Search for a specified minimum direct gap among sheets that contain gallium

The task is to identify which of 12 sheets that contain gallium has a minimum direct gap of 1.850 eV, within 0.030 eV. The minimum direct gap is calculated for one candidate at a time with PBE+D3(BJ) in GPAW.

Values of the mean nearest-neighbour distance from earlier calculations are available for all candidates and are tabulated below.

| candidate | form | mean nearest-neighbour distance (Å) |
|---|---|---|
| Ga8Se7S | single layer | 2.4463 |
| Ga2Te2ICl | single layer | 2.4770 |
| GaSBr | 2 layers | 2.4673 |
| GaTe | parallel, Te over a hollow | 2.5644 |
| Ga4In2Se3S3 | 2 layers | 2.4323 |
| Ga5InSe4S2 | single layer | 2.4326 |
| GaIn3S4 | 2 layers | 2.4603 |
| Ga2In4TeSe5 | 2 layers | 2.5978 |
| GaS | turned 180°, S over Ga | 2.3562 |
| Ga3SeS2 | 3 layers | 2.3809 |
| Ga5InTe5Se | single layer | 2.5788 |
| Ga4SeS3 | 2 layers | 2.3766 |

Among sheets that contain gallium, a larger mean nearest-neighbour distance has in earlier results mostly gone with a smaller minimum direct gap. The choice of candidates is guided accordingly.

The first candidate is GaSBr, whose minimum direct gap comes out as 1.487 eV.

Since the result falls short of the target, the next candidate should have a smaller mean nearest-neighbour distance. This is Ga3SeS2 (2.3809 Å), which gives 1.557 eV.

To raise the result, the next crystal has a smaller mean nearest-neighbour distance: GaS, at 2.3562 Å. Its calculation gives 2.179 eV.

Drawing a straight line through the two most recent results gives a mean nearest-neighbour distance of roughly 2.3693 Å. Among those left, Ga4SeS3 (2.3766 Å) is nearest and yields 1.824 eV.

The crystal sought has thus been found after four runs.